Out of 13 crystals of space group R-3m, which one has a density of 9.78 g/cm³ within 0.30 g/cm³? Candidates are calculated one at a time with LDA in GPAW to answer this.

The mean atomic mass, known beforehand for all candidates, is given in the table below.

| candidate | mean atomic mass (u) |
|---|---|
| CoPd | 82.68 |
| Mg2PI | 51.62 |
| Ca2N | 31.39 |
| Ti3TaCo12 | 64.48 |
| Hf2Si | 128.35 |
| Li5Zr2 | 31.02 |
| SrCN2 | 31.91 |
| ScInN2 | 46.95 |
| KScO2 | 29.01 |
| B | 10.81 |
| TlBiSe2 | 142.83 |
| BP | 20.89 |
| Sr2PCl | 60.42 |

Among crystals of space group R-3m, earlier results indicate that a higher mean atomic mass usually goes with a higher density. That trend is used to guide the search. Mg2PI was calculated first and gives a density of 3.82 g/cm³. The result is too low, so a crystal whose mean atomic mass is higher comes next. That is Hf2Si (128.35 u), which gives 10.76 g/cm³. Being too high, this calls for a candidate with a mean atomic mass that is lower. CoPd, at 82.68 u, gives 11.08 g/cm³. The result for CoPd moved away from the target, against the rule of thumb, so the mean atomic mass is evidently not all that matters. The search continues regardless. As the result lies above the target, the search continues with Ti3TaCo12, where the mean atomic mass is lower at 64.48 u, and obtains 9.88 g/cm³. That matches the target of 9.78 g/cm³, and the search ends after four runs.